On the share of Cl replaced by Br required for a chosen maximum zone-centre vibration frequency in BeCl2 (Ibam)

The aim is to find the share of Cl replaced by Br that brings the maximum zone-centre vibration frequency of BeCl2 (Ibam) to 669.59 cm⁻¹ with a tolerance of 5.00 cm⁻¹. Calculations are carried out at the PBE+D3(BJ) level in VASP 6.6.1. The search is restricted to the discrete settings 0, 25, 50, 75 and 100 %.

The search begins at 50 %, where the value is 648.57 cm⁻¹. This falls short of the target, and a single run does not indicate the direction of change, so a second run is performed at 75 %, giving 623.07 cm⁻¹. A linear estimate based on the last two runs places the target near 29 %. The closest setting available is 25 %, which yields 667.96 cm⁻¹. Agreement with 669.59 cm⁻¹ is thus achieved within the tolerance, concluding the search after three runs.